## Selecting from crystals that contain potassium by density

The question is which of 10 crystals that contain potassium has a density of 2.28 g/cm³, within 0.10 g/cm³. The density is calculated with r2SCAN+rVV10 in the unnamed plane-wave code, one candidate at a time. For all candidates, the mean atomic mass is known in advance:

```
candidate          mean atomic mass (u)
K2NiCl4 (P4/mmm)                   39.8
RbKNb2O6 (P4/mmm)                  40.6
KMnCuCl6 (P312)                    41.1
K2PtC2 (P-3m1)                     59.5
KY2CuS4 (Cmcm)                     51.1
K2CuCl4 (P4/mmm)                   40.5
KMnAgCl6 (P312)                    46.1
KPb2BiO6 (I-42m)                   75.8
KLiMnCl6 (P312)                    34.9
KCSN (Pbcm)                        24.3
```

For crystals that contain potassium, earlier results show that a higher mean atomic mass mostly goes with a higher density, and this guides the choice.

The first candidate is K2PtC2, with a density of 4.25 g/cm³.

Since the result is too high, KMnCuCl6 is taken next, with its lower mean atomic mass of 41.1 u. It gives 2.71 g/cm³.

Drawn through the last two results, a straight line meets the target at a mean atomic mass of about 36.0 u. Nearest among those left is KLiMnCl6, at 34.9 u. It yields 2.29 g/cm³.

This crystal is therefore the one sought, found after three runs.